The aim is to find the pressure at which Na (bcc) has a mean nearest-neighbour distance of 3.119 Å (tolerance 0.020 Å). Calculations were run with WC in SIESTA. The available settings are limited to 0, 2, 4 and 8 GPa.

At 2 GPa, the starting point, the result is 3.419 Å.

It is known that pressure usually brings the atoms closer together. As the value at this point was too high, 8 GPa was chosen next and returned 3.121 Å.

This meets the target within the tolerance, and the search finished after two runs.